Which of 15 crystals that contain molybdenum has a formation energy of -2.102 eV/atom, within 0.080 eV/atom? Calculations in the unnamed plane-wave code with rVV10 answer this, one candidate after another. The table below gives the volume per atom for each candidate. These values come from earlier calculations.

| candidate | structure | volume per atom (Å³) |
|---|---|---|
| W3MoS8 | P-6m2 | 18.588 |
| WMo3S8 | Imm2 | 18.556 |
| ReW2MoS8 | P3m1 | 18.527 |
| MoBrN | P-6m2 | 15.590 |
| WMoSn2S8 | Pmm2 | 21.697 |
| MoSeS | P-6m2 | 19.874 |
| MoO3 | Cmcm | 12.849 |
| NbW2MoS8 | P-6m2 | 18.915 |
| ReMoSe4 | P-6m2 | 21.314 |
| NbW2MoSe8 | P-6m2 | 21.725 |
| W3MoTe8 | P-6m2 | 26.598 |
| TiTaMo2O8 | Pmm2 | 11.854 |
| Mo4Te3Se3S2 | P3m1 | 22.389 |
| TiMo3S8 | P-6m2 | 18.780 |
| Mo2SeS3 | P3m1 | 19.011 |

Earlier results for crystals that contain molybdenum show a pattern. Those with a larger volume per atom mostly have a higher formation energy. This guides our choice among them.

We start with MoBrN. The calculation gives 0.107 eV/atom. This is above the target. A smaller volume per atom should help. TiTaMo2O8 has a volume per atom of 11.854 Å³, and its result is -2.232 eV/atom. A linear estimate suggests a volume per atom of about 12.062 Å³. No remaining candidate is closer to this than MoO3, at 12.849 Å³. The calculation gives -2.066 eV/atom. This value is close enough to -2.102 eV/atom. The search is complete after three runs.